Among 14 crystals of space group I-42d, we look for an effective electron mass of 0.27 mₑ, within 0.02 mₑ. Calculations with PBE in GPAW handle one candidate at a time.

Earlier calculations already give the band gap of each candidate. The table below lists them.

```
candidate  band gap (eV)
Si2PbN4             0.84
TiSn2N4             1.29
LiGaS2              2.84
Hf2SiN4             1.58
CuBS2               1.74
CdBi2S4             1.01
AgBS2               2.04
MgSnP2              1.20
AuBS2               1.34
MgGeAs2             0.56
CdSiAs2             0.39
AlAgTe2             1.04
LiInS2              2.16
Ge2SnN4             0.81
```

In earlier results for crystals of space group I-42d, those with a larger band gap mostly had a larger effective electron mass. This rule shapes which candidate comes next.

The first candidate is AgBS2. Its effective electron mass comes out at 0.38 mₑ. This is above the target. A candidate with a smaller band gap should help, and Hf2SiN4 has one, at 1.58 eV. Its result is 0.56 mₑ. With Hf2SiN4, the value went the wrong way. The band gap clearly does not tell the whole story. We continue. Being too high, the result calls for a smaller band gap. CdSiAs2, with 0.39 eV, gives 0.04 mₑ. A straight line through the last two results puts the target at a band gap of about 0.92 eV. Of the candidates left, Si2PbN4 comes nearest, at 0.84 eV. It gives 0.26 mₑ. This crystal is the one the search was looking for.